The target is a band gap of 4.81 eV ± 0.02 eV for ScGaO3 (P6_3/mmc). The biaxial strain in the (11-20) plane is varied, and each setting is evaluated with HSE06 in VASP. Prior to these calculations, the structures had been relaxed using r2SCAN. Calculations are available only at -2.4, -1.2, 0, +1.2 and +2.4 %.

The first run, at 0 %, gave 4.72 eV. Being below the target, this value calls for a second run to show which way to go. At -1.2 %, 4.82 eV was obtained. The required value of 4.81 eV is reproduced within the tolerance. No further settings were tried. Interpolation between the runs indicates that exactly 4.81 eV would be reached at about -1.08 %.